Our target is a volume per atom of 26.84 Å³ for Ga4TeSe3 (P3m1), within 0.03 Å³, and the setting to vary is the strain along [11-20] under uniaxial stress. Each run is a vdW-DF-cx calculation in SIESTA. Only certain settings are open to the calculations here, namely -2.4, -1.2, 0, +1.2 and +2.4 %.

A first calculation at 0 % comes out at 26.67 Å³. Because stretching a crystal usually gives it more volume, a value that is too low points towards +2.4 %. Running that setting yields 27.03 Å³.

A linear estimate from the last two runs points to roughly +1.1 %, so the next run is at +1.2 %, the nearest available, giving 26.85 Å³. Close enough to the target of 26.84 Å³, that result ends the search.

Here, for completeness, are all the calculations in the order they were done.

```
strain (%)	volume per atom (Å³)
0	26.67
2.4	27.03
1.2	26.85
```